The exercise asked which of 11 films that contain tin had a surface energy of 0.9 J/m², within 0.1 J/m². The surface energy was calculated with PBE in VASP, one candidate at a time.

From earlier calculations, the mean nearest-neighbour distance was available for all candidates, as shown here.

```
candidate,crystal structure,film,mean nearest-neighbour distance (Å)
Si5SnC2(010),Cm,7.1 Å,2.01
Ni3Cu2Sn2(001),C2/m,4.8 Å,2.42
La2SnS5(100),Pbam,11.9 Å,2.69
CdSn2Te3(10-10),P-3m1,3.9 Å,2.88
LaAu2Sn(110),Heusler,10.3 Å,3.00
MgCuSn(110),half-Heusler,11.0 Å,2.67
GeSn2Pb(11-20),P3m1,9.2 Å,2.76
NiAuSn2(11-20),P-3m1,12.5 Å,2.63
CuAuSn2(10-10),P-3m1,7.5 Å,2.68
SnTe(001),rock salt,12.8 Å,2.99
NaSn2As2(11-20),R-3m,8.1 Å,2.75
```

For films that contain tin, earlier results indicated that a larger mean nearest-neighbour distance mostly went with a lower surface energy. We used this to choose among the candidates. We began with SnTe(001) and obtained 0.1 J/m². The last value fell short of the target, so Ni3Cu2Sn2(001), with its smaller mean nearest-neighbour distance of 2.42 Å, was calculated next, giving 1.1 J/m². Treating the last two results as lying on a straight line suggested a mean nearest-neighbour distance of about 2.53 Å, so NiAuSn2(11-20), with 2.63 Å, was calculated next, yielding 0.8 J/m². This crystal fell within the tolerance, so the search was complete after three runs.